Among 14 films that contain molybdenum, a crystal with a density of states near the Fermi level of 0.76 states/eV per atom, within 0.02 states/eV per atom, was sought. Candidates were calculated one after another with PBEsol in Quantum ESPRESSO. Values of the mean nearest-neighbour distance, taken from earlier calculations, were available for all candidates and are listed below.

\begin{tabular}{lrrr}
\hline
candidate & crystal structure & film & mean nearest-neighbour distance (Å) \\
\hline
NbMo5(010) & Cmmm & 6.7 Å & 2.6684 \\
TiMoC(11-20) & P3m1 & 6.0 Å & 2.0374 \\
ZrMoP2(11-20) & P-6m2 & 6.6 Å & 2.4288 \\
Ta2MoSi6(001) & C222 & 6.5 Å & 2.5553 \\
TiMo3CN(010) & Imm2 & 6.4 Å & 2.0352 \\
MoAs(001) & Pnma & 12.8 Å & 2.5208 \\
MoB2(11-20) & R-3m & 4.5 Å & 1.8857 \\
Fe2MoB4(001) & Immm & 18.8 Å & 1.9321 \\
WMo2(010) & Fmmm & 6.7 Å & 2.6558 \\
HfMoN2(11-20) & P-6m2 & 5.4 Å & 2.0898 \\
WMo2N3(11-20) & P-6m2 & 5.7 Å & 2.0711 \\
Mo2SiC(100) & Pmn2\_1 & 8.9 Å & 2.1175 \\
HfMoCN(11-20) & P3m1 & 7.4 Å & 2.0930 \\
Ta3MoC2(10-10) & – & 11 Å, Mo at the surface & 2.1313 \\
\hline
\end{tabular}

For films that contain molybdenum, earlier results showed that the density of states near the Fermi level was mostly higher where the mean nearest-neighbour distance was larger. The search made use of this.

1. First, WMo2N3(11-20) was calculated, giving 0.42 states/eV per atom.
2. The result fell short of the target, and Ta2MoSi6(001), whose mean nearest-neighbour distance was 2.5553 Å, was chosen for its larger mean nearest-neighbour distance. It gave 0.83 states/eV per atom.
3. A linear estimate from the last two results placed the target near a mean nearest-neighbour distance of 2.4726 Å. The closest remaining candidate was ZrMoP2(11-20), at 2.4288 Å, which gave 0.72 states/eV per atom.
4. A linear estimate through the last two results suggested a mean nearest-neighbour distance near 2.4748 Å. The nearest remaining candidate, MoAs(001) at 2.5208 Å, yielded 0.75 states/eV per atom.

The result matched the target of 0.76 states/eV per atom within the tolerance, so this crystal was the one sought.